# Finding a crystal with a given formation energy among crystals of space group I4/mmm

A crystal with a formation energy of -3.2638 eV/atom, within 0.1000 eV/atom, was sought among 12 crystals of space group I4/mmm. The formation energy was calculated for one candidate after another with PBEsol in VASP.

The candidates are listed below together with their mean atomic mass, known from before.

| candidate | mean atomic mass (u) |
|---|---|
| Li2PbSb2O7 | 48.0 |
| LaC2 | 54.3 |
| Sr2HfO4 | 59.7 |
| FeCo8 | 58.6 |
| Sr2RhO4 | 48.9 |
| CuHg3 | 166.3 |
| MgPd3 | 85.9 |
| LaNi2P2 | 63.6 |
| LaCu2Ge2 | 82.3 |
| In2AgSn2 | 115.0 |
| BaLi2Se2 | 61.8 |
| Y2MgO4 | 38.0 |

For crystals of space group I4/mmm, a higher mean atomic mass has been found in earlier results to go mostly with a higher formation energy. The choice was guided by this.

1. First, LaCu2Ge2 was calculated, with a result of -0.5980 eV/atom.
2. The result exceeded the target, and Y2MgO4, whose mean atomic mass was 38.0 u, was chosen for its lower mean atomic mass. It gave -3.2246 eV/atom.

The target of -3.2638 eV/atom is met within the tolerance, so this crystal is the one that was sought.